At what biaxial strain in the (001) plane does the strain normal to the plane of SnPb3Te4 (P4/mmm) reach 0.10 %, to within 0.01 %? In this example we answer that question with PET-OMAD-S calculations in UPET. Runs are possible at -2.4, -1.2, +1.2 and +2.4 %, and at no other settings in between or beyond these.

The first run, at −2.4 %, gives 0.15 %. So far the value is too high. Since a crystal that is stretched in a plane usually gets thinner across it, the next setting to try is +1.2 %, which gives −0.04 %. Using a linear estimate based on the last two runs, the target should lie at about −1.5 %. We try −1.2 %, the nearest available setting, which gives 0.10 %. The result is close enough to the target value of 0.10 %, so no further runs are needed.

For reference, here are all of the runs from this example, in the order we made them.

```
strain (%)  normal strain (%)
−2.4                     0.15
1.2                     −0.04
−1.2                     0.10
```